Calculations with r2SCAN, performed with VASP 6.6.1, are used to establish at which biaxial strain in the (110) plane the mean nearest-neighbour distance of FeSi (P2_13) comes to 2.2459 Å within 0.0030 Å. The settings open to calculation are restricted to -4.5, -3, -1.5 and 0 %.

At 0 %, the first run yields 2.2566 Å.

The value obtained so far is too high. Since stretching a crystal usually moves its atoms apart, the next run is made at −1.5 %, which gives 2.2442 Å.

The deviation from the target of 2.2459 Å is within the tolerance, so the search stops here, after two runs in all.